The aim is to find the biaxial strain in the (10-10) plane at which the volume per atom of VSi2 (P6_422) reaches 12.24 Å³, within 0.04 Å³, using PET-OMat-S calculations in UPET 0.3.1. Runs are possible only at the following settings: -4.5, -3, -1.5 and 0 %.

The search begins at -4.5 %, which gives 11.97 Å³. At present the value is too low. Physics tells us that stretching a crystal usually gives it more volume, so -3 % comes next. Its result is 12.23 Å³. The search is complete after two runs, since the value meets the tolerance.